## Which of the crystals that contain sodium has the wanted bulk modulus

The question was which of these 12 crystals that contain sodium has a bulk modulus of 29.10 GPa, give or take 5.00 GPa. I ran the candidates one by one with MACE-MPA-0 in MACE 0.3.16.

Below is what earlier calculations give for the formation energy of each candidate.

```
candidate            formation energy (eV/atom)
BaNa2S2 (P-3m1)                           -1.48
Na5Au3O4 (I4/mmm)                         -0.97
NaZrTiBiO6 (Cm)                           -2.59
Na6CuAuO4 (Cmmm)                          -1.21
NaNbO3 (R-3)                              -2.59
NaLaRu2O6 (Imm2)                          -1.84
Na3LiAl4O8 (C2)                           -2.74
NaLiB2O4 (C2)                             -2.38
NaLi4Ag3S4 (P-43m)                        -0.79
Na2AgSn (P6_3/mmc)                        -0.16
NaLiAl2Se4 (C222_1)                       -1.04
NaLuZr2O6 (Fm-3m)                         -2.91
```

The choice follows a trend seen for crystals that contain sodium: where the formation energy is higher, the bulk modulus is mostly lower.

The first run was for Na5Au3O4. It gave a bulk modulus of 52.81 GPa. The value was too high, so the next candidate needed a higher formation energy. NaLi4Ag3S4 has -0.79 eV/atom. Its result was 44.34 GPa. Drawing a straight line through the last two points gives a formation energy of roughly -0.47 eV/atom. Na2AgSn, at -0.16 eV/atom, is the nearest one left. It gave 28.61 GPa. That matches 29.10 GPa within the tolerance. This is the one. It took three runs.